# Picking a crystal from crystals of space group I-42m by its formation energy

Among 13 crystals of space group I-42m, we look for one with a formation energy of -0.8206 eV/atom, to within 0.1000 eV/atom. Calculations use PBEsol in SIESTA, one candidate per run. The table below gives the known mean atomic mass of every candidate.

```
candidate   mean atomic mass (u)
ZrAu4S4                   111.93
Zr2HfGeO8                  46.80
Ga2CdSiAs4                 72.45
YAl2BiO6                   44.78
In2CdGeP4                  67.32
Zn2InCuS4                  54.67
KHf2BiO6                   70.11
Na2CdSnS4                  50.67
CaCu2GeTe4                 93.77
Ga2CdPbAs4                 94.84
Li2CdGeTe4                 88.66
GaIn3Te4                  115.57
ZnCu2GeTe4                 96.94
```

Earlier results for crystals of space group I-42m show that those with a higher mean atomic mass mostly have a higher formation energy. We use this to guide the choice.

For GaIn3Te4, the first crystal calculated, the formation energy is -0.2866 eV/atom. The value is above the target. A lower mean atomic mass is therefore sought, and ZrAu4S4 (111.93 u) is calculated next, giving -0.2735 eV/atom. With ZrAu4S4, the value moved the wrong way despite the guide, which shows that the mean atomic mass does not decide everything. We carry on. Since the value exceeded the target, ZnCu2GeTe4, with a lower mean atomic mass of 96.94 u, was calculated next, yielding -0.0201 eV/atom. The result for ZnCu2GeTe4 moved away from the target, against the rule of thumb, so the mean atomic mass is not all that counts. The search goes on. To lower the result, the search moves to a lower mean atomic mass: Ga2CdSiAs4, with 72.45 u, gives -0.2077 eV/atom. That result is too high, so a crystal with a lower mean atomic mass comes next: Zn2InCuS4, whose mean atomic mass is 54.67 u. It gives -0.6674 eV/atom. Following a straight line through the last two points, we look for a mean atomic mass near 48.74 u. That leads to Na2CdSnS4 (50.67 u), with a result of -0.8362 eV/atom. This is the crystal we were looking for, so the search ends here.